Finding the biaxial strain in the (100) plane that gives Al2CuRu (P4/mmm) a wanted maximum zone-centre phonon frequency without LO shift

The task: find the biaxial strain in the (100) plane at which Al2CuRu (P4/mmm) has a maximum zone-centre phonon frequency without LO shift of 455.49 cm⁻¹, to within 2.00 cm⁻¹. Each run is a PBEsol calculation in SIESTA 5.4.2. Keep in mind that runs can be done at -3, -2, -1 and 0 % and nowhere in between.

A first run at 0 % gives 419.92 cm⁻¹. The first result, taken at an end of the range, was too low. That leaves settings on one side only, so we go on with -1 %, which yields 432.47 cm⁻¹.

From the last two runs, a linear estimate puts the target at about -2.8 %. At -3 %, the nearest available setting, the result is 454.87 cm⁻¹. This is within the tolerance, so the search stops here.